**The strain along [001] under uniaxial stress that gives Sr2ZrTiO6 (I4/m) a chosen transverse strain**

At which strain along [001] under uniaxial stress does the transverse strain of Sr2ZrTiO6 (I4/m) reach −0.21 %? A deviation of 0.03 % is allowed. The runs use PBEsol in the unnamed code. The settings at which a calculation may be performed are restricted to -1, -0.5, +0.5 and +1 %.

The search begins at −0.5 %. There the value is 0.15 %.

So far the result was too high. It is known that a crystal that is stretched in one direction usually shrinks across it. That pointed to +0.5 % as the next setting. The run gave −0.15 %.

The direction was right. The step was too short. So +1 % is next, and it gives −0.29 %.

The available settings cannot reach −0.21 %. The target lies between the results of the neighbours +0.5 % and +1 %. Each result is outside the tolerance. The nearer one belongs to +0.5 %: −0.15 %. On a straight line, the target would be reached at about +0.71 %.